Looking through crystals that contain vanadium for a crystal of the right maximum zone-centre phonon frequency without LO shift

We want to find, among 8 crystals that contain vanadium, one with a maximum zone-centre phonon frequency without LO shift of 350.7 cm⁻¹ (within 20.0 cm⁻¹). Each candidate is calculated in turn using PET-OMAD-S in UPET. Earlier calculations give the mean nearest-neighbour distance for every candidate, listed below.

```json
[
  {"candidate": "V3Ag (Cu3Au type)", "mean nearest-neighbour distance (Å)": 2.6997},
  {"candidate": "TaV2WCN3 (P3m1)", "mean nearest-neighbour distance (Å)": 2.1027},
  {"candidate": "Li2NbVO6 (R3)", "mean nearest-neighbour distance (Å)": 1.8411},
  {"candidate": "Hf7VSi8 (Pmmm)", "mean nearest-neighbour distance (Å)": 2.6598},
  {"candidate": "VMoC (I-4m2)", "mean nearest-neighbour distance (Å)": 1.9912},
  {"candidate": "VSi (rock salt)", "mean nearest-neighbour distance (Å)": 2.4148},
  {"candidate": "Nb3VCN3 (Pmm2)", "mean nearest-neighbour distance (Å)": 2.1174},
  {"candidate": "HfVSi4 (Amm2)", "mean nearest-neighbour distance (Å)": 2.5022}
]
```

Among crystals that contain vanadium, the earlier results show a trend: a larger mean nearest-neighbour distance mostly comes with a lower maximum zone-centre phonon frequency without LO shift. This tells us where to look.

Starting with TaV2WCN3, the calculated maximum zone-centre phonon frequency without LO shift is 707.6 cm⁻¹. This is too high. Going to a larger mean nearest-neighbour distance leads to Hf7VSi8, at 2.6598 Å, which gives 354.5 cm⁻¹. This crystal matches the target within tolerance, which ends the search.